## Finding a wanted band gap among crystals that contain germanium

Among 10 crystals that contain germanium, one is sought whose band gap equals 0.70 eV within 0.08 eV. Each candidate is calculated in turn with LDA in CP2K. All structures had first been relaxed using PBEsol, and these calculations start from the relaxed geometries. The table lists each candidate together with its mean atomic mass, which is already known.

```
candidate      structure  mean atomic mass (u)
MgZnGeO4            Imma                    32
Sc2SiGeO7             Cm                    28
CaMgGe      half-Heusler                    46
Ni8SiGe7              Pm                    63
TiGeO4            Pmn2_1                    31
Fe6Ge2B            P-62m                    55
MgGe2SnN4             Cm                    43
Ti6Ni16Ge7         Fm-3m                    60
CrGe           NiAs type                    62
Ti4Si7Ge              C2                    38
```

For crystals that contain germanium, earlier results show a general trend: where the mean atomic mass is higher, the band gap is mostly smaller. This trend guides the choice.

The first calculation is made for Sc2SiGeO7 and yields 4.36 eV.

The value exceeds the target. The next choice is Ni8SiGe7, which has a higher mean atomic mass of 63 u, and the calculation gives 0.00 eV.

A straight line through the last two results places the target at a mean atomic mass of about 57 u. Of the remaining candidates, Fe6Ge2B comes nearest, with 55 u, and it gives 0.00 eV.

This is too low, so the next candidate should have a lower mean atomic mass: CaMgGe, with 46 u. It gives 0.72 eV.

This crystal meets the target of 0.70 eV within the tolerance, and the search ends after four runs.